The question is which of 12 crystals of four elements has an effective hole mass of 0.832 mₑ, within 0.030 mₑ. We calculate the effective hole mass one candidate at a time, with LDA in CP2K. Earlier calculations give the band gap of each candidate, as listed below.

| candidate | band gap (eV) |
|---|---|
| ScAlGaN3 (I4mm) | 0.6 |
| Cd5TeSeS3 (Imm2) | 0.4 |
| Sc3AlInN5 (R3m) | 0.8 |
| AlGaIn3P5 (Cm) | 1.0 |
| AlInTeSe (Pm) | 0.6 |
| AlGaB2N4 (P3m1) | 3.6 |
| AlInTeSe (P3m1) | 0.4 |
| SiGeSnC3 (Cm) | 1.1 |
| Al5SbAs2P2 (R3m) | 0.3 |
| YAlBN3 (P3m1) | 1.8 |
| Zn2GePbP4 (I-4) | 0.6 |
| Pb4TeSeS2 (P3m1) | 0.7 |

In earlier results for crystals of four elements, the band gap and the effective hole mass mostly rise together: a larger band gap tends to come with a larger effective hole mass. This informs which candidate we take.

First we calculate AlInTeSe (Pm) and obtain 0.188 mₑ. The result falls short of the target. Next comes AlGaB2N4, with a larger band gap of 3.6 eV, and it gives 0.839 mₑ. This is the crystal we were looking for, and the search ends here.